Matching a required maximum zone-centre phonon frequency without LO shift within crystals of two elements

Using LDA in SIESTA, we calculate the maximum zone-centre phonon frequency without LO shift of 10 crystals of two elements in sequence until one reaches 256.2 cm⁻¹ within 20.0 cm⁻¹. The candidates and their volume per atom, as obtained in earlier calculations, are:

| candidate | structure | volume per atom (Å³) |
|---|---|---|
| NiW | Pmm2 | 12.788 |
| MgSe | rock salt | 19.998 |
| TaC | rock salt | 10.733 |
| Ga2Pd | antifluorite | 16.749 |
| CoF2 | rutile | 10.753 |
| NbCu | CsCl type | 14.334 |
| Bi2S3 | R-3m | 24.416 |
| BN | Fmm2 | 8.584 |
| AlCo | CsCl type | 10.905 |
| RuN | zinc blende | 11.305 |

The choice of the next candidate follows a trend seen in earlier results for crystals of two elements: a larger volume per atom mostly accompanies a lower maximum zone-centre phonon frequency without LO shift. The search begins with TaC. Its calculated maximum zone-centre phonon frequency without LO shift is 574.6 cm⁻¹. The value is too high. Next comes Ga2Pd, with a larger volume per atom of 16.749 Å³, giving 187.3 cm⁻¹. A straight line through the last two results puts the target at a volume per atom of about 15.679 Å³. Of the remaining candidates, NbCu comes nearest (14.334 Å³) and gives 172.9 cm⁻¹. NbCu departs from the rule of thumb, as its result lies further from the target. Factors beyond volume per atom play a role. Since the value lies below the target, we choose NiW, a crystal with a smaller volume per atom (12.788 Å³). It returns 263.2 cm⁻¹. After four runs, NiW satisfies the target with a value of 263.2 cm⁻¹.